## Search for a work function target among films with (100) faces

This section searches 12 films with (100) faces for a work function of 4.129 eV within 0.060 eV, calculating one candidate after another with LDA in GPAW.

Known mean nearest-neighbour distance of the candidates (earlier calculations):

```
candidate      crystal structure                    film  mean nearest-neighbour distance (Å)
Mn3P2Te(100)                   –  8 Å, Te at the surface                                2.301
NiGe(100)                   Pnma                   5.2 Å                                2.301
SrSi(100)                   Cmcm                   7.1 Å                                2.795
W3Si4Ge2(100)               C2/m                  17.8 Å                                2.537
NbMoAs2(100)                Imm2                   5.0 Å                                2.483
Nb2W3Mo2(100)               C2/m                   9.9 Å                                2.654
PdSe2(100)                  Pa-3                   9.3 Å                                2.439
NbAs2(100)                  C2/m                   4.0 Å                                2.523
Nb2AsP(100)                 Imm2                   8.4 Å                                2.463
MoSiGe(100)               Pmn2_1                   8.4 Å                                2.494
Rb2PdTe2(100)               Immm                   8.0 Å                                2.873
NaZn2Ga2(100)             I4/mmm                   4.0 Å                                2.558
```

In earlier results for films with (100) faces, the work function mostly falls as the mean nearest-neighbour distance rises: a larger mean nearest-neighbour distance goes with a smaller work function. The candidates are chosen accordingly.

Run 1: PdSe2(100), 4.982 eV. The result exceeds the target. The next candidate has a larger mean nearest-neighbour distance: Nb2W3Mo2(100) (2.654 Å), giving 4.134 eV. This crystal is the one sought, and the search ends after two runs.